Using PBEsol in the unnamed plane-wave code, I look for the pressure at which ZrSi2O6 (C222) reaches a density of 2.67 g/cm³, within 0.01 g/cm³. Runs are available at 0, 2, 4 and 8 GPa and at no other settings.

Run one, at 4 GPa: 2.73 g/cm³. The value so far is too high. Since pressure raises the density, I moved to 0 GPa, which gives 2.62 g/cm³.

From a straight line through the last two points, the target lies at roughly 1.8 GPa. I use 2 GPa and get 2.67 g/cm³. The value is close enough to 2.67 g/cm³, so I end the search after three runs.